We search 10 crystals that contain zirconium for an effective hole mass of 1.264 mₑ, within 0.070 mₑ. The calculations use PBE in CP2K 2026.2. One candidate is done at a time. The atomic positions and cells were relaxed with PBEsol before this step.

The table lists the band gap of each candidate. The values come from earlier calculations.

| candidate | structure | band gap (eV) |
|---|---|---|
| ZrHfGe2O8 | Cm | 3.6 |
| BaZrAl2O6 | P2_1/m | 2.3 |
| ZrHfSi2Ge4O16 | C2/m | 1.7 |
| Zr2TiGeO8 | C2/m | 1.5 |
| ZrHfGeSnO8 | I-4 | 3.5 |
| ZrSnPb2O6 | Amm2 | 2.3 |
| ZrNiSn | half-Heusler | 0.6 |
| Ba3ZrSn2O9 | P4/mmm | 1.4 |
| BaSrZrSnO6 | P4mm | 2.4 |
| ZrCdO3 | R3c | 2.7 |

The choice rests on earlier results for crystals that contain zirconium. In these, the band gap and the effective hole mass mostly rise together.

First candidate: Zr2TiGeO8, giving 1.852 mₑ.

The result is above the target. So the next pick is ZrNiSn, with a smaller band gap of 0.6 eV. It gives 0.639 mₑ.

Draw a straight line through the last two results. The target falls at a band gap of roughly 1.1 eV. Next: Ba3ZrSn2O9, with 1.4 eV. It gives 1.282 mₑ.

That is close enough to 1.264 mₑ. This crystal is the answer.